At which pressure does the lattice parameter c of MgCdSeS (P3m1) reach 6.64 Å, within 0.01 Å? This is answered with AM05 calculations in SIESTA. Possible runs are restricted to the settings 0, 1.5, 3 and 6 GPa.

Run 1 is at 1.5 GPa. It gives 6.71 Å. So far the result is too high. From physics we know that pressure usually shortens the lattice parameters. Following that, the next run is at 6 GPa, which gives 6.53 Å.

A linear estimate through the two latest runs points to about 3.3 GPa. Taking the nearest setting, 3 GPa, we obtain 6.64 Å. Since this lies within the tolerance, the setting is accepted and the search ends.

The table below lists all runs described above, in the order in which they were made.

```
pressure (GPa)  c (Å)
1.5              6.71
6                6.53
3                6.64
```